The question is at which biaxial strain in the (001) plane the volume per atom of Mg5ZnO6 (C2/m) comes to 9.63 Å³, within 0.03 Å³. It was answered by calculations with PBE using VASP. Only the values -1, 0, +1 and +2 % can be sampled in the calculations.

The first run, at 0 %, gave 9.68 Å³. Because stretching a crystal usually gives it more volume, a value that is too high indicates on which side the next setting should lie. Accordingly, -1 % was tried, with a result of 9.55 Å³. No setting was found to meet the target. Results for -1 % and 0 %, which are adjacent among the available settings, enclose 9.63 Å³, yet both lie outside the tolerance. Linear interpolation places the target near -0.4 %. The closest result, 9.68 Å³, was obtained for 0 %.